Search of crystals of space group Amm2 for a crystal of given mean nearest-neighbour distance

Which of 15 crystals of space group Amm2 has a mean nearest-neighbour distance of 2.484 Å, within 0.040 Å? I calculate the mean nearest-neighbour distance one candidate at a time with r2SCAN in VASP.

The mean atomic mass is already known for each candidate, as listed below.

| candidate | mean atomic mass (u) |
|---|---|
| KScPb2O6 | 59 |
| Ta3VO10 | 54 |
| Al2In4B2Sb7As | 91 |
| Na4Mg2SeS3 | 32 |
| LiPb | 107 |
| ZrNbCu2 | 78 |
| IrMoO5 | 53 |
| PdPtSi | 110 |
| MnCr3Ga2 | 58 |
| ZnCdW4O10 | 67 |
| Ga3InSb4 | 101 |
| TiFeBi2O6 | 62 |
| YSc2Al3N6 | 29 |
| Ca4Bi2PN | 78 |
| Ca2GeSn | 68 |

Guide for the choice: in earlier results for crystals of space group Amm2, crystals with a higher mean atomic mass have mostly had a larger mean nearest-neighbour distance. The search begins with Ta3VO10, with a mean nearest-neighbour distance of 1.821 Å. That is too low, so I turn to a crystal with a higher mean atomic mass: Al2In4B2Sb7As, at 91 u. It gives 2.484 Å. This is the crystal I was looking for, so the search ends here.